The aim here is to find the share of Cl replaced by Br for which NaCl (rock salt) has a lattice parameter a of 5.689 Å, to within 0.020 Å. Calculations were carried out with VASP 6.6.1 at the rev-vdW-DF2 level. Runs are available at 0, 25, 50, 75 and 100 % and at no other settings.

Starting at 50 %, we obtain 5.781 Å. The value is too high. A further run at 75 % was needed to determine the direction of the trend, and gives 5.860 Å. A straight line through the last two runs reaches the target at about 21 %. The nearest available setting is 25 %, which gives 5.696 Å. This lies within the tolerance, and the search ends here.